The aim is to find, among 10 crystals of three elements, one with a mean nearest-neighbour distance of 2.24 Å within 0.04 Å. Candidates are calculated one after the other with r2SCAN in VASP 6.6.1. Each candidate's mean atomic mass is known beforehand and is given here.

| candidate | structure | mean atomic mass (u) |
|---|---|---|
| Ga5As4N | Imm2 | 66.23 |
| TiNbAl6 | P4/mmm | 37.83 |
| PdPtW6 | P4/mmm | 175.57 |
| RuSiO4 | Cmmm | 32.19 |
| B2AsN | P3m1 | 27.64 |
| Li4SO | P-43m | 12.64 |
| VCu3S4 | P-43m | 46.23 |
| YAlN2 | P3m1 | 35.98 |
| ScPS4 | I-4 | 34.03 |
| Hg2TeSe | R3m | 151.94 |

Earlier results for crystals of three elements show that those with a higher mean atomic mass mostly have a larger mean nearest-neighbour distance. This trend guides the choice of candidates. We start with RuSiO4, which gives 1.81 Å. Being below the target, this calls for a higher mean atomic mass. VCu3S4, at 46.23 u, gives 2.24 Å. This crystal meets the target of 2.24 Å within the tolerance, and the search stops.